Finding a target work function among films with (101) faces

Goal: a work function of 5.24 eV, to within 0.06 eV. The candidates are 15 films with (101) faces. PBEsol calculations in Quantum ESPRESSO 7.5 are run for one at a time. From earlier calculations, we already have the mean nearest-neighbour distance for each candidate:

| candidate | crystal structure | film | mean nearest-neighbour distance (Å) |
|---|---|---|---|
| NiMo2(101) | I4/mcm | 3.7 Å | 2.3584 |
| NiW(101) | P4/mmm | 10.8 Å | 2.5786 |
| Ni2B(101) | I4/mcm | 8.0 Å | 2.0359 |
| Zr4AuP(101) | P4/mcc | 8.3 Å | 2.6679 |
| BaCr2As2(101) | I4/mmm | 11.5 Å | 2.5856 |
| BaRu2As2(101) | I4/mmm | 11.8 Å | 2.5920 |
| In2Ag(101) | I4/mcm | 6.5 Å | 2.8227 |
| Zr2Si(101) | I4/mcm | 6.2 Å | 2.7029 |
| Al2Cu(101) | – | 8 Å, Cu at the surface | 2.4887 |
| CuO(101) | P4_2/mmc | 5.0 Å | 1.8362 |
| BaRu2P2(101) | I4/mmm | 11.4 Å | 2.4973 |
| LaRu2P2(101) | I4/mmm | 7.5 Å | 2.4547 |
| In2Ni(101) | I4/mcm | 10.3 Å | 2.6014 |
| Ta2Mo5(101) | I4/mmm | 9.4 Å | 2.6226 |
| PtPb4(101) | P4/nbm | 6.7 Å | 2.7688 |

The choice is guided by earlier results. In films with (101) faces, a larger mean nearest-neighbour distance mostly comes with a smaller work function. First up: PtPb4(101), with a work function of 3.89 eV. Too low. We move to a smaller mean nearest-neighbour distance and pick NiMo2(101) (2.3584 Å). The result is 4.56 eV. The linear estimate is a mean nearest-neighbour distance of about 1.9419 Å. Nearest among the rest is Ni2B(101), with 2.0359 Å. Its result is 4.96 eV. Below target, so the search turns to a smaller mean nearest-neighbour distance. CuO(101) has 1.8362 Å and gives 5.59 eV. Summary of the search: four runs in total, and no crystal found. Judging by the results and the guiding rule, the wanted mean nearest-neighbour distance lies between 1.8362 Å and 2.0359 Å. No untried candidate has a value in this interval. Nearest was Ni2B(101), with 4.96 eV.